## Screening crystals that contain aluminium by formation energy

The aim is to find, among 9 crystals that contain aluminium, one with a formation energy of −0.61 eV/atom, within 0.10 eV/atom. Candidates are calculated one by one with MACE-MPA-0 in MACE 0.3.16. Below is the mean nearest-neighbour distance for each candidate, as found in earlier calculations.

```
candidate   structure  mean nearest-neighbour distance (Å)
HfAlNi6        P4/mmm                               2.5271
AlIn6As7           Cm                               2.6191
BaZrAl4Ge4       P2/m                               2.6287
La2AlBiO6      P4/mmm                               2.1279
Sc2AlGaSe6         R3                               2.5812
Mn2AlGaIn2       P4mm                               2.6732
LaSc2AlO6          R3                               2.0283
TiAlCuRh         P4mm                               2.5915
AlCu6Rh         P-6m2                               2.5955
```

Earlier results for crystals that contain aluminium suggest that a larger mean nearest-neighbour distance usually comes with a higher formation energy. The search uses this.

The search starts with Sc2AlGaSe6, which gives −1.15 eV/atom.

That is too low, so the next candidate has a larger mean nearest-neighbour distance: Mn2AlGaIn2, at 2.6732 Å. It gives 0.02 eV/atom.

By a straight line through the two latest results, the target lies near a mean nearest-neighbour distance of 2.6237 Å. AlIn6As7, at 2.6191 Å, is nearest and gives −0.27 eV/atom.

The last result is too high. A smaller mean nearest-neighbour distance points to TiAlCuRh (2.5915 Å), which gives −0.56 eV/atom.

A match. Search finished after four runs.